### Biaxial strain in the (0001) plane needed for a chosen strain normal to the plane in Sc4Al3N7 (R-3m)

We look for the biaxial strain in the (0001) plane at which Sc4Al3N7 (R-3m) has a strain normal to the plane of -0.587 %. A deviation of up to 0.070 % is accepted. Each run is a PBEsol calculation with VASP. Runs are only possible at -2, -1, +1 and +2 %.

At +1 %, the first calculation gives -0.373 %. The search stands at a value that is too high. It is known that a crystal that is stretched in a plane usually gets thinner across it. Following that, the next setting is +2 %. It gives -0.746 %. The search ends without a match. The target, -0.587 %, falls between the results for the neighbouring settings +1 % and +2 %. Both miss it by more than the tolerance. +2 % comes closest, at -0.746 %. Interpolating linearly gives about +1.6 %.